Volume per atom of Ba2ZrTiO6 (P4/mmm) as a function of strain along [001] under uniaxial stress

The question is at which strain along [001] under uniaxial stress the volume per atom of Ba2ZrTiO6 (P4/mmm) reaches 13.839 Å³, within 0.010 Å³. We answer it with r2SCAN calculations in the unnamed code. For this question, the choice is limited to 0, +1, +2 and +3 %, since those are the only settings at which runs are possible.

Run 1 is at +2 % and yields 13.995 Å³. At this point the result is too high. It is known that stretching a crystal usually gives it more volume. Following that, the next run uses +1 %, and the value there is 13.919 Å³. A linear estimate from the last two runs puts the target near -0.1 %. We run at 0 %, the closest available setting, and get 13.845 Å³. With 13.845 Å³ at 0 %, the value is close enough to 13.839 Å³, and the search ends.